The biaxial strain in the (001) plane at which the in-plane stress of HfO2 (Pnma) reaches -12.7 GPa, within 1.0 GPa, is sought by calculations with LDA in SIESTA 5.4.2. Runs are restricted to -2.4, -1.2, +1.2 and +2.4 %.

The search is started at +2.4 %, where 10.3 GPa is obtained.

Because more stretching needs more tensile stress, and the value so far is too high, the search was moved to +1.2 %. A value of 5.5 GPa was found.

A straight-line estimate through the last two points gives about -3.3 %. The nearest available setting is -2.4 %, and it yields -13.2 GPa.

The tolerance is met, and the search is concluded after three runs.